To settle which biaxial strain in the (001) plane yields a volume per atom of 11.80 Å³ for Sr2TiMoO6 (I4/m), within 0.04 Å³, a series of PBEsol calculations was run in the unnamed code. Because runs can only be performed at -1.5, 0, +1.5 and +3 %, the question comes down to choosing among these settings.

A first calculation at 0 % yields 12.05 Å³.

It is known that stretching a crystal usually gives it more volume. Since the value found so far is too high, the search shifts accordingly to -1.5 %, where the result is 11.81 Å³. With that, the target of 11.80 Å³ is met within the tolerance, and two runs turned out to be enough.